# Searching crystals that contain lanthanum for a target band gap

Among 10 crystals that contain lanthanum, I looked for one with a band gap of 3.76 eV, within 0.20 eV. I calculated the band gap with PBE+D3 in CP2K, one candidate at a time. I took the crystal structures as relaxed with PBEsol and did not relax them again.

The mean atomic mass of each candidate was already known. I list it below.

```
candidate          mean atomic mass (u)
La2AlGaO6 (R-3)                   47.05
KLaSn2O6 (P4/mmm)                 51.14
La3PTe2 (I4/mmm)                 117.15
LaCuSn (P6_3/mmc)                107.06
La4AlGa3O12 (R-3)                 49.19
LaBiSe2O (P4/nmm)                104.37
La2O3 (P-3m1)                     65.16
LaAlO3 (R-3c)                     42.78
LaGaO3 (R-3c)                     51.33
LaAl2BiO6 (R3)                    49.78
```

Among crystals that contain lanthanum, the earlier calculations mostly pair a higher mean atomic mass with a smaller band gap. I applied this rule only to crystals that contain lanthanum when choosing the next candidate.

The search began with LaCuSn, which gave a band gap of 0.00 eV.

Since the result was too low, the next candidate needed a lower mean atomic mass. I chose La2AlGaO6, with 47.05 u, and got 4.42 eV.

Following a straight line through the last two results leads to a mean atomic mass of about 56.01 u. I ran LaGaO3, the nearest remaining candidate at 51.33 u, and obtained 3.68 eV.

That matches the target of 3.76 eV within the tolerance, which makes this crystal the one sought. The search took three runs.